Finding a target effective electron mass among crystals of three elements

We are looking among 9 crystals of three elements for one with an effective electron mass of 0.8 mₑ, give or take 0.1 mₑ. Candidates are calculated one by one with LDA+U in VASP 6.6.1. Before these calculations, the structures were relaxed with a different method, PBEsol.

From earlier calculations, the candidates have the following values of minimum direct gap:

```
candidate  structure  minimum direct gap (eV)
TiTeO4          Cmmm                    1.175
Mg2Pd3O8      P6_3mc                    0.745
ZnCr2O4     I4_1/amd                    2.566
SnTeO4          Cmmm                    1.760
GeTeO4          Cmmm                    1.655
Sr3TeO6          R-3                    3.600
HfZnO3           R3c                    3.792
Mg2Pt3O8      P6_3mc                    1.032
SiCO4           P2_1                    6.225
```

The choice is guided by earlier results for crystals of three elements, where a larger minimum direct gap usually came with a smaller effective electron mass.

We start with Mg2Pd3O8. Its effective electron mass is 1.4 mₑ. The result is above target, so a larger minimum direct gap is called for. Sr3TeO6 has 3.600 eV and comes out at 0.4 mₑ. Linear estimate from the last two results: a minimum direct gap of about 2.458 eV. Among the candidates left, ZnCr2O4 is closest (2.566 eV) and gives 0.8 mₑ. This crystal fits the requirement, which wraps up the search after three runs.